Which of 11 crystals of space group P2_1/c has a minimum direct gap of 1.7 eV, within 0.1 eV? Candidates were calculated one after another with HSE06+D3(BJ) in the unnamed code. Values of the volume per atom from earlier calculations are available for all candidates and are collected in the table below.

| candidate | volume per atom (Å³) |
|---|---|
| ZnH6C2 | 9.7 |
| HC5SIO | 16.1 |
| H3C8NOF2 | 10.5 |
| HgH6C2 | 10.9 |
| H3C4O | 10.3 |
| CdH6C2 | 10.4 |
| H3C4S | 11.5 |
| MgH6C2 | 8.2 |
| ZnH10C10Br4N2 | 13.5 |
| H3SeC4 | 12.0 |
| TeH4CN2 | 14.3 |

Among crystals of space group P2_1/c, a larger volume per atom has mostly gone with a smaller minimum direct gap in earlier results. The search was guided by this relation.

1. With ZnH6C2 as the first candidate, the minimum direct gap is 5.7 eV.
2. Next, HC5SIO was chosen for its larger volume per atom of 16.1 Å³, since the previous value was too high. It yields 1.8 eV.

Accordingly, this is the crystal being sought, found after two runs.